The objective is a uniaxial stress of -0.41 GPa for MnAu4O4 (I-42m), to within 0.08 GPa, by adjusting the strain along [001] under uniaxial stress. Each run is a PBE calculation in GPAW. Calculations are available only at the following settings: -1.5, -0.75, +0.75 and +1.5 %.

An initial run is made at +1.5 % and gives 0.84 GPa.

The value so far is too high. Since more stretching needs more tensile stress, the next run uses +0.75 %, which gives 0.42 GPa.

Using a linear estimate from the last two runs, the target lies at about -0.73 %. The nearest available setting, -0.75 %, gives -0.41 GPa.

The result agrees with the target of -0.41 GPa within the tolerance, so no further runs are needed.